**Locating the strain along [111] under uniaxial stress at which CuRu2P2I2 (F-43m) attains a prescribed volume per atom**

The question here is at which strain along [111] under uniaxial stress the volume per atom of CuRu2P2I2 (F-43m) reaches 21.379 Å³, within 0.010 Å³, and calculations with PBE in Quantum ESPRESSO 7.5 are used to answer it. The calculations, however, can be carried out only at the settings -1, -0.5, 0, +0.5 and +1 %, and the answer must therefore be sought among these values.

We begin at 0 %, where the calculation gives 21.418 Å³.

It is known that stretching a crystal usually gives it more volume. With the current value too high, this fixes the side on which the search must continue, and the run with -0.5 % returned 21.372 Å³.

That is close enough to 21.379 Å³, so no further run is needed.

Interpolating between the runs, one would reach exactly 21.379 Å³ at about -0.424 %.